A search among crystals that contain cobalt for a wanted density of states near the Fermi level

We seek, among 11 crystals that contain cobalt, a crystal with a density of states near the Fermi level of 1.006 states/eV per atom. A deviation of 0.040 states/eV per atom is accepted. Each candidate is calculated separately with WC, using SIESTA 5.4.2. A prior relaxation with PBEsol provided the crystal structures. The table gives the mean atomic mass of each candidate. These values are known in advance.

```
candidate           mean atomic mass (u)
Co6Pd (C2/m)                        65.7
Ti3Co3Si2Ge (P-6)                   49.9
CoNi2Pt (Cmmm)                      92.8
Co2C (Pnnm)                         43.3
Co3NiSi4 (R3)                       43.5
Co4NiPd3 (Amm2)                     76.7
CoNi6Pt (P4/mmm)                    75.8
Co2Pd (P4/mmm)                      74.8
SrCoNO2 (P4/mmm)                    38.5
CoNi (CsCl type)                    58.8
Sr2CrCoO6 (P4/mmm)                  38.2
```

The choice is guided by a trend. For crystals that contain cobalt, those with a higher mean atomic mass mostly show a higher density of states near the Fermi level.

First, CoNi6Pt is calculated. Its density of states near the Fermi level is 1.419 states/eV per atom. This is too high. The next candidate should have a lower mean atomic mass. We take Co6Pd, with a mean atomic mass of 65.7 u. It gives 1.035 states/eV per atom. With this result the target is met. The search ends here.